Picking one of the crystals that contain hafnium to match a band gap

The aim is to find, among 12 crystals that contain hafnium, one with a band gap of 3.440 eV (tolerance 0.200 eV). Each candidate is calculated in turn with PBEsol in VASP 6.6.1. The input structures are PBE-relaxed.

Known beforehand for each candidate is its mean atomic mass:

| candidate | structure | mean atomic mass (u) |
|---|---|---|
| Zr3HfN4 | Cmmm | 63.5 |
| Hf3NbO8 | Amm2 | 63.0 |
| ZrHfGe2O8 | Pmmm | 45.2 |
| MgHf2IN3 | P4/mmm | 78.6 |
| Zr2HfTiO8 | P-4m2 | 44.7 |
| HfC | rock salt | 95.3 |
| Sr4Hf3O10 | I4/mmm | 61.5 |
| Ba2Hf2S3O3 | Fmmm | 77.6 |
| SrCaHf2O6 | Pmm2 | 58.1 |
| ZrHfO4 | P2_1/m | 55.6 |
| Hf3VB4 | Pm | 78.7 |
| HfSiGeO6 | P2 | 41.7 |

Previous results for crystals that contain hafnium say that a higher mean atomic mass mostly means a smaller band gap, at least within this group. The search relies on that.

The calculated band gap of ZrHfO4, the first candidate, is 4.188 eV.

Too high. Moving to a higher mean atomic mass, I ran Hf3NbO8 (mean atomic mass 63.0 u) and got 0.000 eV.

A straight line through the last two results puts the target at a mean atomic mass of about 56.9 u. The closest remaining candidate is SrCaHf2O6 (58.1 u), which gives 3.605 eV.

That is close enough to 3.440 eV to be within the tolerance, so this crystal is the one sought.